Here the candidates are 11 crystals of space group P4_2/mnm, and the target is a mean nearest-neighbour distance of 2.19 Å within 0.02 Å. We compute it with MACE-MPA-0 in MACE for one crystal at a time.

As a guide we use the mean atomic mass, known for all candidates and listed below.

| candidate | mean atomic mass (u) |
|---|---|
| Na3PtO2 | 49 |
| CrO2 | 28 |
| Ta2FeO6 | 57 |
| TcO2 | 43 |
| CaTa2O6 | 55 |
| Ga3Ru | 78 |
| CaBi2O6 | 62 |
| Cs3PtO2 | 104 |
| Al2TeO6 | 31 |
| AlN | 20 |
| Rb3PtO2 | 81 |

In earlier work on crystals of space group P4_2/mnm, crystals with a higher mean atomic mass mostly had a larger mean nearest-neighbour distance. We rely on this trend, within crystals of space group P4_2/mnm, to pick the next candidate. The first candidate is CrO2, and its mean nearest-neighbour distance comes out as 1.93 Å. As the value falls short of the target, the next candidate is chosen with a higher mean atomic mass. This is Ta2FeO6 (57 u), which yields 2.01 Å. With the value too low, the next choice is Ga3Ru, which has a higher mean atomic mass of 78 u and gives 2.48 Å. From the last two results, a linear estimate gives a mean atomic mass of about 65 u. Among the crystals not yet calculated, CaBi2O6 is closest with 62 u. Its result is 2.18 Å. The search ends here, since this is the crystal we wanted.